So, for Si3Ge3N8 (P-6): which biaxial strain in the (0001) plane brings its band gap to 4.601 eV, to within 0.030 eV? We'll work it out with HSE06@PBE, using GPAW 26.7.0. The geometries come from an earlier relaxation with PBEsol. Keep in mind that the choices are -1.6, -0.8, 0, +0.8 and +1.6 %. We can't do a run at any other setting.

First try: +1.6 %, which gives 4.374 eV. Here the first run already used the outermost setting and landed too low. With only one side left to try, we take 0 %, and the result is 4.763 eV. From a straight line through the last two runs, the target should be around +0.67 %. We run at +0.8 %, the nearest available setting, and get 4.583 eV. We can stop here. At +0.8 % the value is 4.583 eV, which meets the target of 4.601 eV, after three runs.